Sought here is the shear strain between [100] and [010] at which Bi2Sb2Te3Se3 (Pm) attains a mean nearest-neighbour distance of 2.9252 Å, within 0.0007 Å, as calculated with LDA in CP2K 2026.2. Runs are restricted to 0, +1.5, +3 and +4.5 %, and no intermediate settings can be computed.

The first run, at 0 %, gives 2.9337 Å.

Because the opening run already used the outermost setting and came out too high, the search could move in one direction only. The next run used +3 %, with the result 2.9252 Å. That is close enough to 2.9252 Å, so the search stops after two runs.